We sought which of 17 crystals of space group P-6 has a density of 9.79 g/cm³, within 0.30 g/cm³, calculating the density one candidate at a time with MACE-MPA-0 in MACE.

The table below gives the known mean atomic mass for all candidates.

```
candidate	mean atomic mass (u)
Ti3Si3N8	24.3
Nb5VN6	50.0
TaNbN2	75.5
V3Ga3N8	33.9
Ta3Co3SiGe2	99.2
TaNb4VN6	57.3
Ta2NbV3N6	57.6
TaNi6SiGe	70.4
LaYBr6	88.4
Zr3Sn3P5N3	59.0
Ta5NbC6	89.1
Ni4SiGe	55.9
Mn3Cu3SbP2	59.9
Co3Pd3Si2Ge	69.4
NbMo2N3	54.5
Ti3Co3SiGe2	54.9
Ta2MoN3	83.3
```

Since earlier results for crystals of space group P-6 show that a higher mean atomic mass mostly goes with a higher density, the candidates are chosen with this in mind.

The first candidate is TaNb4VN6, with a calculated density of 8.52 g/cm³.

As the result is too low, Co3Pd3Si2Ge was taken next because of its higher mean atomic mass, 69.4 u, and it gives 8.91 g/cm³.

On a linear estimate from the two most recent results, the target corresponds to a mean atomic mass near 96.7 u. The closest remaining candidate is Ta3Co3SiGe2, at 99.2 u. Its result is 11.93 g/cm³.

A linear estimate from the last two results places the target near a mean atomic mass of 78.1 u. The closest remaining candidate is TaNbN2, with 75.5 u. It gives 10.92 g/cm³.

Being too high, this led us to a candidate with a lower mean atomic mass, namely TaNi6SiGe (70.4 u), for which the calculation gives 9.75 g/cm³.

This matches the target of 9.79 g/cm³ within the tolerance, so this crystal is the one in question.